The task is to locate the biaxial strain in the (010) plane at which Hf2NiCu (Amm2) reaches a mean nearest-neighbour distance of 2.633 Å, with a tolerance of 0.002 Å. Calculations were done with WC in SIESTA. Only the following settings can be checked: -0.8, 0, +0.8 and +1.6 %.

Run 1 was made at +0.8 % and gave 2.619 Å.

So far the value is too low, and stretching a crystal usually moves its atoms apart. On that basis +1.6 % is next. Outcome: 2.632 Å.

Since this is within tolerance, the search ends after two runs.